A target defect formation energy among tungsten vacancies in crystals that contain sulfur

Below, 11 tungsten vacancies in crystals that contain sulfur are examined one at a time until one has a defect formation energy within 0.100 eV of 3.572 eV. Each defect formation energy is calculated with PBE+D3(BJ) in GPAW 26.7.0.

The table below lists the outward shift of the neighbours of each candidate, taken from earlier calculations.

| candidate | crystal structure | defect | mean outward shift of neighbours (Å) |
|---|---|---|---|
| WSeS | P-6m2 | W vacancy (next to 6 Se), cell of 23 atoms | -0.08 |
| WMoTe2S2 | P3m1 | W vacancy, cell of 23 atoms | -0.03 |
| NbWS4 | P-6m2 | W vacancy, cell of 23 atoms | 0.04 |
| W4TeS7 | P3m1 | W vacancy (site 3 of 4), cell of 35 atoms | 0.00 |
| NbW3Se3S5 | Cm | W vacancy (next to 5 S and 1 Se), cell of 23 atoms | 0.02 |
| TaWS4 | P-6m2 | W vacancy, cell of 23 atoms | 0.04 |
| W4Se3S5 | Pm | W vacancy (site 2 of 4), cell of 23 atoms | -0.03 |
| TaWSe2S2 | P-6m2 | W vacancy, cell of 23 atoms | 0.05 |
| W4Se5S3 | P3m1 | W vacancy (site 2 of 4), cell of 35 atoms | -0.01 |
| WMoTeS3 | P3m1 | W vacancy, cell of 23 atoms | -0.04 |
| WMoSeS3 | P3m1 | W vacancy (site 1 of 2), cell of 35 atoms | 0.03 |

The choice is guided by what earlier results show for tungsten vacancies in crystals that contain sulfur: where the outward shift of the neighbours is larger, the defect formation energy is mostly higher as well.

1. Starting with the W vacancy in WMoTeS3, we obtain 3.389 eV.
2. Since the value falls short of the target, the W vacancy in WMoTe2S2 was taken next because of its larger outward shift of the neighbours of -0.03 Å. The result is 3.533 eV.

This crystal meets the target of 3.572 eV, and the search stops after two runs.